Target work function search across films that contain silicon

Which of 9 films that contain silicon reaches a work function of 4.443 eV, within 0.030 eV? We compute candidates one by one using PBEsol in the unnamed plane-wave code.

Earlier calculations give the mean nearest-neighbour distance for each candidate, listed in the table below.

```
candidate        crystal structure                     film  mean nearest-neighbour distance (Å)
BaPdSiGe2(100)                I4mm                    6.8 Å                                 2.65
Ta2Si(101)                       –  10 Å, Si at the surface                                 2.57
Ti3Ta2Si10(001)                  –  11 Å, Ta at the surface                                 2.54
WMo2Si6(001)                  C222                   19.7 Å                                 2.52
Ni3IrSi4(001)                    –   9 Å, Ir at the surface                                 2.33
CoPtSi2(100)                Pmn2_1                    8.6 Å                                 2.27
NiPtSi2(010)                Pmc2_1                   11.6 Å                                 2.31
NiPt3Si4(010)               P2_1/m                    8.8 Å                                 2.33
YRu2Si2(100)                I4/mmm                    6.2 Å                                 2.49
```

Among films that contain silicon, a larger mean nearest-neighbour distance mostly goes with a smaller work function, according to earlier results. The search uses this to pick candidates.

We begin the search at BaPdSiGe2(100), which yields 3.687 eV. Below target, so a smaller mean nearest-neighbour distance is next: YRu2Si2(100) (2.49 Å) gives 4.428 eV. This is the crystal we want, and the search ends.